Candidates: 10 crystals that contain zinc. Wanted: an effective electron mass of 0.539 mₑ, tolerance 0.009 mₑ. The effective electron mass is computed candidate by candidate with mBJ in VASP. Before these calculations, the geometries were relaxed with r2SCAN.

Table of minimum direct gaps, one per candidate, from earlier calculations:

| candidate | structure | minimum direct gap (eV) |
|---|---|---|
| Mg2ZnO3 | P3m1 | 3.790 |
| Mg3ZnSi2Ge2N8 | P1 | 4.477 |
| Zn2BeSeS2 | I-4m2 | 3.755 |
| ZnS | wurtzite | 3.844 |
| Zn2GePb2O8 | C2/m | 1.884 |
| Zn3CdSeS3 | R3m | 2.993 |
| ZnCd4Se5 | I-4m2 | 1.996 |
| MgZnTe2 | Cm | 2.809 |
| ZnTlF3 | cubic perovskite | 5.401 |
| Zn4CdS5 | P3m1 | 2.811 |

For crystals that contain zinc, earlier results link minimum direct gap and effective electron mass. A larger minimum direct gap mostly means a larger effective electron mass. The next candidate is chosen on that basis.

First: Zn3CdSeS3. Result: 0.248 mₑ. That is too low. Next comes a crystal with a larger minimum direct gap: ZnTlF3, at 5.401 eV. It gives 0.537 mₑ. This crystal fits. The search is complete after two runs.